## Finding a crystal with a chosen density among crystals that contain carbon

Our task is to find, among 11 crystals that contain carbon, a crystal whose density is 12.9 g/cm³, within 0.4 g/cm³. We use PET-MAD-S 1.6 in UPET and calculate one candidate after another.

Before we start, the table shows the known mean atomic mass of every candidate.

```
candidate,structure,mean atomic mass (u)
Si9Ge2C,P3m1,34.2
LuYP4C4,P4/m,43.6
HfWCN,Pmn2_1,97.1
Zr2HfCN2,Imm2,66.8
Ta3NbC2,P3m1,110.0
Ti4ZnGeC2,P-6m2,44.2
Ga2CO,P3m1,41.9
Ti4GeC3,P-43m,37.5
CaC2,I4/mmm,21.4
Zr2HfCN2,Cmcm,66.8
GePb4C3,P3m1,117.2
```

For crystals that contain carbon, a higher mean atomic mass mostly goes with a higher density, as earlier results show. That helps us decide which candidate to try.

For CaC2, the first one we try, the density is 2.2 g/cm³. Too low. So we look for a higher mean atomic mass and choose Ta3NbC2, at 110.0 u. Its result is 13.1 g/cm³. This crystal meets the target of 12.9 g/cm³, so no more candidates need to be checked. In total the search took two runs.